### Finding the biaxial strain in the (110) plane that gives MnCo (P4/mmm) a chosen density

This section describes a search for the biaxial strain in the (110) plane that brings the density of MnCo (P4/mmm) to 9.42 g/cm³, within a tolerance of 0.02 g/cm³. All runs used PBEsol in VASP 6.6.1. Runs could be performed only at -3, -2, -1 and 0 %.

The search begins at 0 %, with a result of 9.36 g/cm³. Our value is too low. We know that stretching a crystal usually lowers its density, so the next setting to try is -2 %, and it yields 9.56 g/cm³. A straight line through the last two runs reaches the target at about -0.6 %. The nearest available setting is -1 %, which gives 9.46 g/cm³. Settings -1 % and 0 % are adjacent, and their results enclose the target of 9.42 g/cm³. Neither is close enough, however. The best available choice is -1 %, which gives 9.46 g/cm³. Drawing a straight line between the two results, one would expect the target near -0.6 %.